Adjusting the biaxial strain in the (001) plane until GaIn3N4 (P-43m) has the required density

Which biaxial strain in the (001) plane puts the density of GaIn3N4 (P-43m) at 6.722 g/cm³, within 0.005 g/cm³? Calculations with PBEsol in VASP 6.6.1 settle it. Runs are only available at -0.75, 0, +0.75 and +1.5 %.

At 0 % the result is 6.785 g/cm³. Stretching a crystal usually lowers its density. With the current value too high, that points to +1.5 %, and the run there gives 6.720 g/cm³. This is within the tolerance, and the search is done. Between the runs, exactly 6.722 g/cm³ corresponds to about +1.454 % by interpolation.